At which thickness of a film with (110) faces does the band gap of In2AsP (I-42d) reach 0.97 eV, within 0.06 eV? Calculations with PBE in the unnamed code answer this. Each run must use one of the following settings: 4.3, 8.6, 12.9 and 17.2 Å.

A first run at 12.9 Å yields 0.73 eV. The result lies below the target, and a single run gives no direction. The run at 17.2 Å gives 0.58 eV.

The direction was wrong. A run at 8.6 Å, on the other side, gives 0.99 eV. The result lies within the tolerance of the target, and the search stops after three runs.